The density of Sc3InN4 (R-3m) is to be brought to 5.256 g/cm³, within 0.005 g/cm³, by choosing the strain along [1-100] under uniaxial stress. PET-OMat-S calculations in UPET are used. Calculations are available only at 0, +1.2, +2.4 and +3.6 %.

The search starts at 0 %. This gives 5.332 g/cm³. The last result was too high. In general, stretching a crystal usually lowers its density. This led to +2.4 % as the next setting, with a result of 5.259 g/cm³. The search ends at +2.4 %. The value there is 5.259 g/cm³, which meets the target.